Our goal is a crystal with an energy above the bulk of 0.19 J/m², within 0.02 J/m², chosen from 10 sheets that contain iodine. The calculations use rev-vdW-DF2 in VASP, and we run them for one candidate at a time. The table below lists the mean nearest-neighbour distance of each candidate, known from earlier calculations.

```json
[
  {"candidate": "GeSnPI", "form": "single layer", "mean nearest-neighbour distance (Å)": 2.6482},
  {"candidate": "FeCoPI", "form": "single layer", "mean nearest-neighbour distance (Å)": 2.2431},
  {"candidate": "MoPI", "form": "4 layers", "mean nearest-neighbour distance (Å)": 2.5646},
  {"candidate": "PbIBr", "form": "single layer", "mean nearest-neighbour distance (Å)": 3.1233},
  {"candidate": "CrPI", "form": "4 layers", "mean nearest-neighbour distance (Å)": 2.5019},
  {"candidate": "BiIO", "form": "2 layers", "mean nearest-neighbour distance (Å)": 2.6987},
  {"candidate": "TlAuI4", "form": "single layer", "mean nearest-neighbour distance (Å)": 2.8168},
  {"candidate": "GeI2", "form": "2 layers", "mean nearest-neighbour distance (Å)": 3.0181},
  {"candidate": "MnI2", "form": "3 layers", "mean nearest-neighbour distance (Å)": 2.8906},
  {"candidate": "FeCuI4", "form": "2 layers", "mean nearest-neighbour distance (Å)": 2.7310}
]
```

When we choose among the candidates, a pattern from earlier results helps. In sheets that contain iodine, those with a larger mean nearest-neighbour distance mostly have a lower energy above the bulk. First we take CrPI, for which the energy above the bulk is 0.44 J/m². To bring the value down, a crystal with a larger mean nearest-neighbour distance is needed. FeCuI4, with a mean nearest-neighbour distance of 2.7310 Å, gives 0.25 J/m². From a straight line through the two most recent results, we aim for a mean nearest-neighbour distance of about 2.8033 Å. The nearest candidate left is TlAuI4, at 2.8168 Å, and the calculation gives 0.23 J/m². If we draw a straight line through the last two results, it reaches the target at a mean nearest-neighbour distance of roughly 2.9884 Å. The closest remaining candidate is GeI2 (3.0181 Å), which gives 0.22 J/m². The result is above the target. Moving to a larger mean nearest-neighbour distance leads to PbIBr, whose mean nearest-neighbour distance is 3.1233 Å. The calculation gives 0.19 J/m². The result for PbIBr, 0.19 J/m², meets the target of 0.19 J/m². The search is finished after five runs.